We looked for the biaxial strain in the (001) plane that brings the strain normal to the plane of CuBiTeO (P4/nmm) to 0.541 %, with a tolerance of 0.100 %, using PBE in VASP 6.6.1. The calculations could be done at -1, -0.5, +0.5 and +1 % only.

At +0.5 %, the result is -0.544 %. Our current value is too low. From physics we expect that a crystal that is stretched in a plane usually gets thinner across it. Following that, we chose -1 %, and it gave 1.080 %.

The linear estimate from the last two runs is about -0.50 %. We used -0.5 %, the nearest available setting, which gives 0.542 %. That lies within the tolerance of the target, so no more runs are needed.